The task was to find the biaxial strain in the (111) plane at which the strain normal to the plane of BaTaO3 (cubic perovskite) reached -0.869 %, within 0.200 %. This was answered with calculations using r2SCAN in VASP 6.6.1. Runs were limited to -2, -1, +1 and +2 %, and the answer was sought among these settings only.

The first run, at -2 %, gave 1.936 %.

So far the value had been too high. It is established that a crystal that is stretched in a plane usually gets thinner across it, so -1 % was chosen for the next run, and it gave 0.952 %.

From the last two runs, a linear estimate placed the target near +0.9 %. We used the closest available setting, +1 %, and obtained -0.914 %.

That result was close enough to -0.869 %, so the search stopped after three runs.